There are 14 crystals of two elements to choose from. We want one with a c-axis product of resistivity and mean free path of 11.911 ×10⁻¹⁶ Ω m², give or take 1.000 ×10⁻¹⁶ Ω m². Each candidate is calculated in turn with r2SCAN in the unnamed plane-wave code. The volume per atom of every candidate is already known from earlier calculations. Here they are.

| candidate | structure | volume per atom (Å³) |
|---|---|---|
| Al2Re | P6_3/mmc | 16.34 |
| Pt3Rh | P4/mmm | 14.91 |
| YB2 | I4/mmm | 15.83 |
| AlRu5 | P-62m | 13.60 |
| ZrTe | NiAs type | 24.12 |
| AuPt2 | I4/mmm | 16.00 |
| RhRu5 | P-6m2 | 13.53 |
| LuAu2 | I4/mmm | 19.80 |
| Pt3Ru | P4/mmm | 14.83 |
| NbRh | NiAs type | 17.78 |
| TaAs | P-62m | 19.89 |
| Hf2Ge | I4/mcm | 19.19 |
| LuB2 | P6/mmm | 11.11 |
| LiO | P4_2/mmc | 10.35 |

A rule of thumb guides the next pick. In earlier results for crystals of two elements, those with a larger volume per atom mostly have a larger c-axis product of resistivity and mean free path. First up is ZrTe, with a c-axis product of resistivity and mean free path of 31.797 ×10⁻¹⁶ Ω m². The result is above the target. We turn to a crystal with a smaller volume per atom: Hf2Ge, at 19.19 Å³. Its result is 11.219 ×10⁻¹⁶ Ω m². This crystal is the one that was sought, and the search stops.